# Searching over the share of Sb replaced by As for a target mean nearest-neighbour distance in Sb2Se3 (Pnma)

We wish to determine the share of Sb replaced by As that brings the mean nearest-neighbour distance of Sb2Se3 (Pnma) to 2.405 Å, to within 0.010 Å. The calculations are made in VASP with HSE06+D3. The available settings are limited to 0, 37.5, 62.5, 75 and 100 %, and the answer must be sought among these.

At 37.5 %, the calculated value is 2.534 Å. The result exceeds the target. With only one point, the right direction is unknown, so a second calculation follows at 0 %. It gives 2.623 Å.

Assuming a straight line through the two most recent points, we expect the target at about 92 %. The run at 100 %, the nearest available setting, gives 2.411 Å. The value agrees with the target of 2.405 Å within the tolerance, which concludes the search after three runs.

All of the calculations described above are gathered below, listed in the order in which they were made.

```
share replaced (%)	mean nearest-neighbour distance (Å)
37.5	2.534
0	2.623
100	2.411
```